### Search among crystals that contain oxygen for a given longitudinal speed of sound

Which of these 10 crystals that contain oxygen reaches a longitudinal speed of sound of 8.8 km/s within 0.1 km/s? Running them in turn with SevenNet-l3i5 in SevenNet 0.13.0. Table of candidates with their known mean atomic mass:

| candidate | mean atomic mass (u) |
|---|---|
| NaLiTaNbO6 (C2) | 40.0 |
| Ba2TiTaO6 (P4/mmm) | 59.9 |
| LuNbGe2O8 (I-4m2) | 45.1 |
| Ba5SrGaBiO2 (Pmm2) | 108.5 |
| MgZnCdO3 (Cm) | 41.7 |
| Zr4TiO10 (R-3m) | 38.2 |
| Zr3Hf2O10 (C2/m) | 52.7 |
| Ca2TiNbO6 (P4/mmm) | 31.7 |
| NbAlO4 (P2_1/c) | 30.6 |
| BaSr2HfTi2O9 (P-3m1) | 48.7 |

Earlier results on crystals that contain oxygen: as the mean atomic mass rises, the longitudinal speed of sound mostly falls. A higher mean atomic mass usually means a lower longitudinal speed of sound. This guides which candidate to try.

Started with BaSr2HfTi2O9. Got 6.8 km/s.

Too low a result points to a lower mean atomic mass, and NbAlO4, at 30.6 u, is calculated next, yielding 8.8 km/s.

This is the one. We stop here.